**Selecting a crystal from the crystals of space group P4/mmm by its density**

To find a crystal among 13 crystals of space group P4/mmm with a density of 6.185 g/cm³ (within 0.200 g/cm³), candidates were calculated one after another at the PBE level using VASP.

The table below gives the known mean atomic mass for all candidates.

| candidate | mean atomic mass (u) |
|---|---|
| LaTlS2 | 101.9 |
| KCdRu | 84.2 |
| CdMo | 104.2 |
| Mg3Co2C | 33.8 |
| Al6N | 25.1 |
| BeAl | 18.0 |
| Sc2GaP3 | 42.1 |
| BeH4 | 2.6 |
| LiRhH2C | 24.8 |
| BaMoC2 | 64.3 |
| Rb | 85.5 |
| MnSi | 41.5 |
| CsInH4 | 42.0 |

The choice among the candidates is guided by earlier results for crystals of space group P4/mmm, in which a higher mean atomic mass mostly came with a higher density.

We began with CsInH4, whose density comes out as 3.422 g/cm³.

As the result is too low, KCdRu was taken next because of its higher mean atomic mass, 84.2 u, and it gives 4.640 g/cm³.

The value lies below the target, and the next candidate, CdMo, has a higher mean atomic mass of 104.2 u. It yields 9.724 g/cm³.

On a linear estimate from the two most recent results, the target corresponds to a mean atomic mass near 90.3 u. The closest remaining candidate is Rb, at 85.5 u. Its result is 1.352 g/cm³.

On a linear estimate, the target should be met at a mean atomic mass near 96.3 u. LaTlS2, with a mean atomic mass of 101.9 u, is the nearest of the remaining crystals and gives 6.195 g/cm³.

Since this lies within the tolerance, this crystal is the one that was looked for, and five runs were needed in all.